To find which of 8 films that contain aluminium reaches a surface energy of 0.893 J/m² (within 0.010 J/m²), I calculated candidates one after the other using MACE-MPA-0+D3(BJ) in MACE.

I have listed the mean nearest-neighbour distance for every candidate below, as known from earlier calculations.

| candidate | crystal structure | film | mean nearest-neighbour distance (Å) |
|---|---|---|---|
| Al2CS(11-20) | P3m1 | 5.2 Å | 2.002 |
| Al3As2P(010) | Imm2 | 6.0 Å | 2.380 |
| GaAlSb2(11-20) | R3m | 6.6 Å | 2.631 |
| ZnAl4As4Se(11-20) | R3m | 4.0 Å | 2.413 |
| Al2TeC(11-20) | R3m | 3.6 Å | 2.071 |
| AlGaInAs3(11-20) | P3m1 | 8.1 Å | 2.477 |
| Al5As3P2(11-20) | R3m | 7.9 Å | 2.376 |
| Al3SbAsP(010) | Cm | 8.2 Å | 2.398 |

Earlier results for films that contain aluminium show that those with a larger mean nearest-neighbour distance mostly have a lower surface energy, so I used that to guide the choice. Al5As3P2(11-20) came first and gave 0.937 J/m². Since the result was too high, I moved to a crystal with a larger mean nearest-neighbour distance, ZnAl4As4Se(11-20) (2.413 Å), and got 0.774 J/m². Since the result was too low, I moved to a crystal with a smaller mean nearest-neighbour distance, Al3As2P(010) (2.380 Å), and got 0.888 J/m². This one fits, and the search ended after three runs.